## Screening crystals that contain selenium for a target density

Which of 12 crystals that contain selenium has a density of 5.580 g/cm³, to within 0.090 g/cm³? To answer this, candidates are calculated one after another with MACE-MPA-0 in MACE.

For all candidates, the mean atomic mass is available in advance, as shown below.

| candidate | structure | mean atomic mass (u) |
|---|---|---|
| InAgTeSe | I2_12_12_1 | 107 |
| Cd7Se5S2 | R3m | 89 |
| Zn3CdSe4 | Pm | 78 |
| Cd3Se2S | Cm | 88 |
| La2Se2O | P2_1/c | 90 |
| GeSe2 | I-42d | 77 |
| Li3TaTe2Se2 | Cmm2 | 77 |
| ZrPbSe3 | P4mm | 107 |
| HgPbSeS | Pmm2 | 130 |
| CsAuSe | Cmcm | 136 |
| Si3Se2O4 | C2 | 34 |
| ScGa2InSe6 | Imm2 | 77 |

In earlier results for crystals that contain selenium, the crystals with a higher mean atomic mass mostly also have a higher density. The search makes use of this.

1. The first calculation, for HgPbSeS, gives 7.703 g/cm³.
2. This is too high, so a crystal with a lower mean atomic mass is taken next. The choice is Zn3CdSe4, with a mean atomic mass of 78 u, and it gives 5.126 g/cm³.
3. A linear estimate from the last two results places the target near a mean atomic mass of 87 u. The nearest remaining candidate is Cd3Se2S, with 88 u, which yields 5.048 g/cm³.
4. With Cd3Se2S, the result moves in the opposite direction to that suggested by the rule of thumb. The mean atomic mass is clearly not all that counts, and the search continues with the remaining candidates. Since the result is too low, the search moves to a higher mean atomic mass. The candidate InAgTeSe, whose mean atomic mass is 107 u, gives 5.562 g/cm³.

This crystal therefore meets the target of 5.580 g/cm³, and the search concludes after four runs.